Target: a density of 8.246 g/cm³, within 0.200 g/cm³, from a pool of 11 crystals of space group P3m1 that contain tin. Each run covers one candidate, using LDA in VASP.

Below, every candidate appears with its known mean atomic mass.

| candidate | mean atomic mass (u) |
|---|---|
| Si5Sn | 43 |
| Si7GeSnC7 | 30 |
| Si5Sn6C | 72 |
| Si3Ge2SnC2 | 47 |
| InCuAgSn | 101 |
| SiSn2 | 89 |
| Lu2Au2GeSn | 156 |
| GeSnPb4C2 | 131 |
| SiSnPbC | 92 |
| SiSnPb2 | 140 |
| Ti3SnO8 | 33 |

Earlier results for crystals of space group P3m1 that contain tin show that those with a higher mean atomic mass mostly have a higher density. This guides the choice of candidates.

For Si5Sn, the first candidate, the result is 3.266 g/cm³. Below target, so we choose a higher mean atomic mass. InCuAgSn (101 u) gives 8.364 g/cm³. Here the search ends, since this is the crystal that was looked for.